## Selection of a crystal with a target band gap from crystals of three elements

The question addressed here is which of 11 crystals of three elements has a band gap of 1.49 eV, within 0.20 eV. The band gap is calculated with HSE06+D3(BJ) in VASP 6.6.1, one candidate at a time. Prior to these calculations, all structures were relaxed with PBE.

For all candidates, the mean atomic mass is available beforehand. The values are as follows.

| candidate | mean atomic mass (u) |
|---|---|
| Hg5PbSe6 (P3m1) | 140 |
| SiGe3O8 (P-4m2) | 31 |
| ZnGa2Te4 (Aem2) | 102 |
| CsSnF3 (cubic perovskite) | 62 |
| Ga2InP3 (P6_3mc) | 58 |
| Cs5AgS3 (P-62m) | 97 |
| Mg6Se5S (P3m1) | 48 |
| GaInSb2 (P3m1) | 107 |
| Si3GeO8 (Cmmm) | 24 |
| Na6BiSb (P-6m2) | 59 |
| AlIn5Sb6 (P3m1) | 111 |

Earlier results for crystals of three elements show that those with a higher mean atomic mass mostly have a smaller band gap. This guides the choice of candidates. Starting with Cs5AgS3, the calculation gives a band gap of 1.76 eV. The result lies above the target. Moving to a higher mean atomic mass, the next candidate is GaInSb2, at 107 u, and it gives 0.00 eV. A straight line through the last two results puts the target at a mean atomic mass of about 99 u. Of those left, ZnGa2Te4 comes nearest (102 u), and it gives 1.50 eV. This crystal is the one looked for, and no further candidates need to be examined.